Finding the biaxial strain in its plane that gives ZrS2 (single layer) a target maximum zone-centre phonon frequency without LO shift

Calculations with PBEsol in Quantum ESPRESSO are used to find out at which biaxial strain in its plane the maximum zone-centre phonon frequency without LO shift of ZrS2 (single layer) equals 356.21 cm⁻¹, to within 0.50 cm⁻¹. Calculations are possible at -1.5, 0, +1.5 and +3 %. Settings in between these values are not covered.

At 0 %, the first calculation gives 360.10 cm⁻¹. That is higher than needed. To find out which way to go, a second run is made at -1.5 %, with the result 363.11 cm⁻¹.

A straight line through the last two runs reaches the target at about +1.9 %. The nearest available setting is +1.5 %, which gives 355.87 cm⁻¹. With 355.87 cm⁻¹ at +1.5 %, the target is met, and the search ends after three runs.